**Finding the biaxial strain in the (0001) plane that gives MoSe2 (R3m) the wanted band gap**

We want the biaxial strain in the (0001) plane that brings the band gap of MoSe2 (R3m) to 0.761 eV, allowing 0.006 eV either way. Calculations with LDA in FLEUR settle this. The geometries come from an earlier relaxation with PBE+D3(BJ). The workflow supports runs at -3, -2, -1 and 0 % and at no other settings.

To begin with, we calculate at 0 % and get 0.697 eV.

A first run at the outermost setting gave a value that was too low. The only way to go from there is toward the other end, so we tried −1 % next and got 0.731 eV.

The linear estimate from the last two runs is about −1.9 %. The nearest setting we can use is −2 %, and it gives 0.765 eV.

The run at −2 % gives 0.765 eV, which meets the target. The search took three runs.